Here we go through 11 crystals that contain indium, calculating the elastic constant C44 of one at a time with PBEsol+D3 in SIESTA 5.4.2, until one reaches 27 GPa within 2 GPa. For each candidate the formation energy is already known from earlier calculations:

```
candidate,structure,formation energy (eV/atom)
In2TeSe,R3m,-0.3930
MgGaInO4,R3m,-2.1643
In2TeSe,P6_3mc,-0.3792
GaIn3Se4,P3m1,-0.5213
In2SeS,P6_3mc,-0.5928
InSe,P6_3/mmc,-0.5208
LiInS2,R-3m,-1.1296
ZnIn2SnO6,R3,-1.6975
AlGaIn2O6,P-6m2,-2.1401
InBiTeSe2,R3m,-0.3813
In2HgS4,I-4,-0.6395
```

Earlier results for crystals that contain indium show that those with a higher formation energy mostly have a lower elastic constant C44. This guides the choice of candidates. For In2TeSe (P6_3mc), the first candidate, the elastic constant C44 is 11 GPa. We need a higher value, so we choose In2HgS4 with its lower formation energy of -0.6395 eV/atom. It gives 27 GPa. This crystal meets the target of 27 GPa, so the search stops after two runs.